A hunt through crystals that contain hafnium for a given band gap

There are 13 crystals that contain hafnium to choose from. We want one with a band gap of 6.8 eV, give or take 0.2 eV. Each candidate is calculated in turn with HSE06@PBE in GPAW. These calculations start from structures that were already relaxed with PBE.

The mean atomic mass of every candidate is already known. The table lists it.

```
candidate,structure,mean atomic mass (u)
BaHfS3,cubic perovskite,82.40
Hf3SnO8,C2/m,65.18
HfSi3O8,P2,32.56
HfS2,Fd-3m,80.87
HfSnO4,P2_1/m,60.20
MgHfSi2O7,C2,33.72
Sr2ZrHfO6,I4/m,54.09
SrHfO3,cubic perovskite,62.82
HfSn3F10,Pmmm,51.76
Hf3SiO8,C2/m,57.63
CaHf2PbO6,P4/mmm,70.03
Hf3GeO8,P2/m,61.34
Li2HfWSe6,R3,85.00
```

For crystals that contain hafnium, earlier results point one way. When the mean atomic mass is higher, the band gap is mostly smaller. That helps decide which candidate to try.

1. First up is Hf3SnO8, with a band gap of 4.4 eV.
2. That is too low. So the next crystal should have a lower mean atomic mass. We pick HfSn3F10, with 51.76 u. It gives 3.3 eV.
3. Against expectation, HfSn3F10 moved the value away from the target. The mean atomic mass is only part of the story. We keep looking. To bring the value up, we need a lower mean atomic mass. HfSi3O8 has 32.56 u and gives 6.7 eV.

That matches the target of 6.8 eV. The search ends here, after three runs.